The aim is to find, among 14 crystals of space group R3m that contain sulfur, a crystal with an elastic constant C33 of 123.1 GPa, accepted within 2.0 GPa. Each candidate is calculated separately with PET-MAD-S 1.6, using UPET.

Before the search begins, the volume per atom of each candidate is taken from earlier calculations and listed in the table that follows.

\begin{tabular}{lr}
\hline
candidate & volume per atom (Å³) \\
\hline
TiSn3TeS7 & 24.141 \\
InCuSeS & 22.647 \\
Re3WTe4S4 & 21.527 \\
Hg5Te2Se2S & 31.288 \\
MgZn3HgS5 & 21.407 \\
Sn4SeS7 & 24.006 \\
Zn5Te2Se2S & 24.338 \\
Cd5Te2Se2S & 30.516 \\
CuPb4Se4S4 & 26.569 \\
NaBiSeS & 25.483 \\
Sc2CS & 20.032 \\
Cd2Hg6Te6SeS & 33.424 \\
NbRe3Te4S4 & 22.146 \\
In2CS & 20.904 \\
\hline
\end{tabular}

The choice of candidates is guided by earlier results for crystals of space group R3m that contain sulfur: there, a larger volume per atom mostly comes with a lower elastic constant C33.

Starting with Sc2CS, the calculated elastic constant C33 is 158.5 GPa. The last result exceeds the target, so Zn5Te2Se2S is calculated next, with a larger volume per atom of 24.338 Å³. It gives 108.5 GPa. From the last two points, a straight line predicts a volume per atom of roughly 23.081 Å³. The nearest remaining crystal is InCuSeS, with 22.647 Å³. It yields 97.2 GPa. Contrary to the rule of thumb, InCuSeS lies further from the target than the previous candidate. This shows that the volume per atom is not the only factor, and the search goes on. To bring the value up, the next candidate should have a smaller volume per atom. The choice is MgZn3HgS5, at 21.407 Å³, which gives 124.3 GPa. This crystal is the one that was looked for, so the search ends here.